The aim is to find the thickness of a film with (100) faces at which Si3Pb2C5 (C2) has a mean nearest-neighbour distance of 1.9313 Å, within 0.0040 Å. The runs use PET-OMat-S in UPET 0.3.1. Runs can be made at 3.7, 7.5, 11.2 and 15 Å only.

A first calculation at 7.5 Å yields 1.8819 Å. The value is too low. With only one run, the direction is unclear. A run at 11.2 Å gives 1.9182 Å. The step went in the right direction but fell short. At 15 Å, further along, the value is 1.9302 Å. The search ends at 15 Å. The value there is 1.9302 Å, which meets the target.